Finding the pressure that gives Lu2Sc2Si3 (P-6m2) a target volume per atom

We want the volume per atom of Lu2Sc2Si3 (P-6m2) to come to 24.2 Å³, give or take 0.1 Å³, and we look for the pressure that does this. Each run is a MACE-MPA-0 calculation in MACE. Our choice is restricted to 0, 2, 4, 6 and 8 GPa, because these are the only settings at which a run can be done.

The starting run at 0 GPa comes out at 25.2 Å³. The current value is too high, and since pressure lowers the volume per atom, we choose 2 GPa for the next run. It yields 24.5 Å³. Right direction, not yet far enough. Going on to 4 GPa gives 24.0 Å³. No available setting meets the target. The neighbouring settings 2 GPa and 4 GPa bracket 24.2 Å³, yet neither result is within the tolerance. We keep 4 GPa as the closest, with 24.0 Å³, and note that a straight line between the two results crosses 24.2 Å³ at about 3.2 GPa.